At what share of Te replaced by S does the band gap of MgTe (rock salt) come to 1.74 eV, within a tolerance of 0.08 eV? This is settled by calculations at the HSE06@PBE level in GPAW. The crystal structures had previously been relaxed with PBEsol. Calculations are, however, available only at 0, 25, 50 and 75 %, so the answer must be drawn from these settings alone.

A first calculation at 0 % produces 1.07 eV. At the extreme setting tried first, the value came out too low. This leaves only the settings on one side of it, and of these 50 % is the next to be tried, yielding 1.75 eV. As this is within the tolerance of the target, the search is complete, having required two runs in all.